To find a crystal with an elastic constant C13 of 15.4 GPa (within 3.0 GPa) among 11 crystals that contain strontium, I ran PBEsol calculations in the unnamed plane-wave code, one candidate after another. For each candidate, the formation energy is known from earlier work, and I've listed it below.

| candidate | structure | formation energy (eV/atom) |
|---|---|---|
| Ba2SrTi3O9 | P-3m1 | -3.2303 |
| K5Sr2Sb3 | I4/mmm | -0.6093 |
| SrCaRu2O6 | P4/mmm | -1.8046 |
| Sr3TaAl3Si2O14 | P321 | -3.1094 |
| SrCaSb | I4/mmm | -0.9554 |
| Sr2Ca2BiSbO | I4mm | -1.6574 |
| SrCuAgGe2 | I-4m2 | -0.3689 |
| BaSrCu2S2F2 | P4mm | -2.1127 |
| Sr6SiGeO2 | P4/mmm | -1.4200 |
| Sr2CuTeO6 | I4/m | -1.8716 |
| SrAgO2 | P4/mmm | -1.5519 |

Among crystals that contain strontium, a higher formation energy usually goes with a lower elastic constant C13, at least in earlier results. That steered which candidates I picked.

The search began with Sr3TaAl3Si2O14, giving 74.2 GPa.

Being above the target, this pointed towards a higher formation energy, so I took Sr2Ca2BiSbO next, with a formation energy of -1.6574 eV/atom, and got 23.1 GPa.

Drawing a straight line through the two latest results gives about -1.4386 eV/atom for the formation energy. Sr6SiGeO2, at -1.4200 eV/atom, is the nearest of the remaining crystals, and its result was 22.9 GPa.

With the result too high, I turned to SrCaSb, which has a higher formation energy (-0.9554 eV/atom), and obtained 15.6 GPa.

So this is the crystal in question, and the search ended after four runs.